## The band gap across crystals that contain indium and how to hit a target

To find which of 14 crystals that contain indium has a band gap of 2.287 eV within 0.200 eV, we run HSE06 calculations in the unnamed plane-wave code, one candidate at a time. The geometries were taken from an earlier relaxation carried out with LDA.

The candidates and their known mean atomic mass are as follows.

| candidate | structure | mean atomic mass (u) |
|---|---|---|
| Sc3InN4 | Pm-3m | 38.21 |
| In2S3 | R-3 | 65.16 |
| Al2InBP4 | R3m | 37.94 |
| InBiSO2 | I4mm | 77.57 |
| In4SbN3 | P-43m | 77.88 |
| Al2InP3 | P3m1 | 43.62 |
| ZnIn2SiO6 | I4/m | 41.91 |
| MgIn2SiO6 | I4/m | 37.80 |
| ScAlGaInO6 | R3 | 35.25 |
| Ga2In2Bi3F3 | R3 | 105.30 |
| YInCdO4 | R3m | 54.30 |
| ScGaIn2O6 | R3 | 44.03 |
| AlGa4In3Sb8 | R3m | 101.53 |
| GaIn3SbP3 | R3m | 78.61 |

Looking at earlier results for crystals that contain indium, a higher mean atomic mass usually comes with a smaller band gap. The search makes use of this. Starting with AlGa4In3Sb8, the calculation gives 0.560 eV. That is too low, so we turn to a crystal with a lower mean atomic mass: In4SbN3, whose mean atomic mass is 77.88 u. It gives 0.000 eV. The outcome for In4SbN3 runs against the rule of thumb, so the mean atomic mass cannot be all that matters. We proceed with the remaining candidates. Since the result is below the target, the next candidate should have a lower mean atomic mass. We pick Sc3InN4 (38.21 u), which gives 1.307 eV. Since the result is below the target, the next candidate should have a lower mean atomic mass. We pick ScAlGaInO6 (35.25 u), which gives 5.067 eV. Too high, so a higher mean atomic mass is called for. The next choice is Al2InBP4, at 37.94 u, and it yields 1.053 eV. With the result below the target, we try MgIn2SiO6, whose mean atomic mass of 37.80 u is lower. Its result is 2.298 eV. This crystal fits the target of 2.287 eV, which ends the search.